Using UPET 0.3.1 with PET-OMAD-S, we search for the biaxial strain in the (0001) plane at which the density of Ti4CN3 (R-3m) comes to 5.36 g/cm³ within 0.01 g/cm³. Runs are only possible at the following settings: -0.75, 0, +0.75 and +1.5 %.

A first calculation at 0 % yields 5.41 g/cm³.

It is well established that stretching a crystal usually lowers its density. With the current value too high, the sensible next choice is +0.75 %, and it yields 5.36 g/cm³. Since this lies within the tolerance, no further runs are needed.